Searching crystals that contain gallium for a wanted band gap

I am searching 13 crystals that contain gallium for a band gap of 1.9 eV, within 0.1 eV, calculating one candidate at a time with r2SCAN in the unnamed code. Known beforehand for all candidates: the mean atomic mass, as follows.

| candidate | mean atomic mass (u) |
|---|---|
| GaAlP2 (I-42d) | 39.66 |
| ZnGa2 (fluorite) | 68.28 |
| BaMgGa (P4/nmm) | 77.12 |
| Ga5InP6 (P3m1) | 54.11 |
| Ga3InO6 (R32) | 42.00 |
| GaCd4Ni5 (P4/m) | 81.28 |
| NbGa3 (I4/mmm) | 75.52 |
| GaIn3As4 (Pmm2) | 89.23 |
| Al4GaAs5 (Cm) | 55.23 |
| Y2GaP3 (P-6m2) | 56.74 |
| Zn4GaNi5 (P4/m) | 62.47 |
| GaInS3 (P6_3/mmc) | 56.14 |
| KMg2GaS4 (I-42m) | 35.71 |

Earlier results for crystals that contain gallium show that those with a higher mean atomic mass mostly have a smaller band gap. I use this to choose the next candidate.

1. The first candidate is GaIn3As4, and its band gap comes out as 0.2 eV.
2. To bring the value up I chose ZnGa2, whose mean atomic mass of 68.28 u is lower. Its result is 0.0 eV.
3. Against the rule of thumb, ZnGa2 took the result further from the target, which shows the mean atomic mass is not all that matters. To bring the value up I chose GaAlP2, whose mean atomic mass of 39.66 u is lower. Its result is 1.9 eV.

Good enough: this crystal meets the target, and it took three runs.